## A search through crystals that contain aluminium for a given volume per atom

There are 10 crystals that contain aluminium to choose from. We look for one with a volume per atom of 8.9 Å³, within 0.8 Å³. The volume per atom is calculated with PBE in VASP 6.6.1, one candidate at a time.

Each candidate comes with a known mean atomic mass. Here are the values.

| candidate | structure | mean atomic mass (u) |
|---|---|---|
| NbAlB4 | Pmmm | 27 |
| NaCaAlAs2 | Pmmm | 48 |
| AlFeNiRu | F-43m | 61 |
| AlGa4In3As8 | Pm | 78 |
| Ti4AlN5 | R-3m | 29 |
| Al2GaInP4 | Pm | 45 |
| Li6AlSn5 | P3m1 | 55 |
| Y3Al3In2N8 | Pm | 43 |
| AlIn5As3N3 | Cm | 72 |
| AlInTe2 | R-3m | 99 |

Earlier results for crystals that contain aluminium show a trend. Those with a higher mean atomic mass mostly have a larger volume per atom. We use this to choose the next candidate. Li6AlSn5 is calculated first. Its volume per atom is 20.5 Å³. The last result is too high. We therefore try NbAlB4, whose mean atomic mass of 27 u is lower. This gives 8.9 Å³. The value agrees with 8.9 Å³ within the tolerance. So this crystal is the one we wanted.